Goal: a surface energy of 0.939 J/m² for Al2O3 (C2/m), within 0.030 J/m², by choosing the thickness of a film with (001) faces. Method: PBE, run in GPAW. Runs are available only at 5.5, 11, 16.5 and 22 Å.

The first run, at 11 Å, gives 1.433 J/m².

We are above the target. To learn the direction, a second run is needed. At 5.5 Å it gives 0.929 J/m². This falls within the tolerance. No further runs are needed.